The question is this. At which pressure does the lattice parameter c of CoCu2SiS4 (I-42m) reach 10.050 Å, within 0.010 Å? Calculations with PBEsol in VASP will answer it. The choice of setting is limited. A run can be made at 0, 2.5, 5 and 10 GPa only.

At 0 GPa, the starting point, the value is 10.337 Å. So far the result is too high. It is known that pressure usually shortens the lattice parameters. The search therefore moves to 2.5 GPa. The value there is 10.254 Å.

The last two runs define a straight line. It meets the target at roughly 8.6 GPa. The closest setting available is 10 GPa, with a result of 10.054 Å. This lies within the tolerance of the target, so the search ends.